Out of 8 sheets that contain aluminium, one with an ionisation energy of 6.646 eV is sought, within 0.030 eV. Each candidate is calculated in turn with HSE06@PBE in GPAW 26.7.0. Before these calculations, the structures had been relaxed with r2SCAN.

The band gap of each candidate is known from earlier calculations:

```
candidate      band gap (eV)
Al4GaInTe3Se3           2.51
Al6TeSe5                2.68
Al3Se2S                 2.72
Al3TeSeS                2.54
Al6Se5S                 2.70
AlCl3                   7.12
AlGa3In4Se2S6           2.75
Al4Se3S                 2.70
```

Among sheets that contain aluminium, a larger band gap mostly goes with a higher ionisation energy, according to earlier results. The search uses this as a guide.

First comes Al4Se3S, with an ionisation energy of 6.315 eV.

The value lies below the target, so the next candidate needs a larger band gap. AlGa3In4Se2S6, with 2.75 eV, gives 6.646 eV.

This crystal is the one that was looked for, and the search ends after two runs.